Selection of a crystal with a given electron affinity from films with (11-20) faces

This search determines which of 9 films with (11-20) faces reaches an electron affinity of 2.0 eV within 0.1 eV. The electron affinity is obtained with HSE06 in VASP, for one candidate per run. Structural relaxation was performed separately, with PBEsol.

The candidates and their band gap, as obtained in earlier calculations:

| candidate | crystal structure | film | band gap (eV) |
|---|---|---|---|
| Pb2TeSe(11-20) | R-3m | 4.4 Å | 1.859 |
| Sn2TeS(11-20) | R-3m | 8.5 Å | 1.080 |
| Si(11-20) | P6_3/mmc | 3.8 Å, H-capped | 3.903 |
| HgSe(11-20) | wurtzite | 6.5 Å | 1.812 |
| LiAgCl2(11-20) | R3m | 4.0 Å | 4.757 |
| YAlO3(11-20) | R-3c | 10.5 Å | 5.665 |
| ScInN2(11-20) | P3m1 | 7.1 Å | 2.346 |
| AlGaSbAs(11-20) | P3m1 | 8.4 Å | 1.790 |
| AlGaInP3(11-20) | P3m1 | 7.9 Å | 2.024 |

Among films with (11-20) faces, a larger band gap has mostly gone with a smaller electron affinity in earlier results. The next candidate is chosen on this basis.

Run 1, Sn2TeS(11-20): 3.7 eV. To lower the result, LiAgCl2(11-20) is chosen, whose band gap is larger (4.757 eV). Its value is 2.5 eV. The value is too high. YAlO3(11-20), with its larger band gap of 5.665 eV, is calculated next and yields 2.0 eV. This is the crystal that was looked for. No further candidates are examined.